# Which pressure gives AlInAsP (Pmm2) the wanted minimum direct gap

This entry searches for the pressure at which AlInAsP (Pmm2) has a minimum direct gap of 1.080 eV, within 0.009 eV. All runs use PBE+D3 in PySCF 2.15.1. The calculations use structures relaxed beforehand with PBE. Runs are available only at 0, 0.5, 1 and 2 GPa.

The search starts at 0 GPa. The result is 0.896 eV.

First run: extreme setting, value too low. Remaining settings lie on one side. Run at 1 GPa gives 0.990 eV.

By a straight line through the last two results, the target lies near 1.96 GPa. So the next run is at 2 GPa. It gives 1.077 eV.

That is close enough to 1.080 eV. Search done after three runs.